We have 13 crystals of space group Cmcm and want the one whose effective hole mass is 0.619 mₑ, give or take 0.100 mₑ. Each candidate is calculated separately with PBE in CP2K 2026.2.

Earlier calculations give the following band gaps for the candidates:

```
candidate  band gap (eV)
LiZnF3             4.365
CsCu2I3            1.805
CsCu2Br3           1.474
SrPbO3             0.568
LiMgF3             7.077
ScAlGaN3           1.683
KLiZrS3            1.366
ScBiSeO2           0.955
Hf3N2O3            3.417
La3NbO7            2.863
Cd2SnF6            2.361
ZnGe2O5            1.015
CsAgO              1.451
```

For crystals of space group Cmcm, previous results suggest that the band gap and the effective hole mass tend to rise together. So a candidate with a larger band gap is likely to have a larger effective hole mass as well. I started with Hf3N2O3, which gives 0.998 mₑ. To bring the value down, the next candidate needs a smaller band gap. That is La3NbO7, with 2.863 eV, which gives 2.049 mₑ. That goes against the rule of thumb: La3NbO7 is further from the target, so the band gap alone doesn't decide it. To bring the value down, the next candidate needs a smaller band gap. That is SrPbO3, with 0.568 eV, which gives 0.578 mₑ. So this crystal is the one, found after three runs.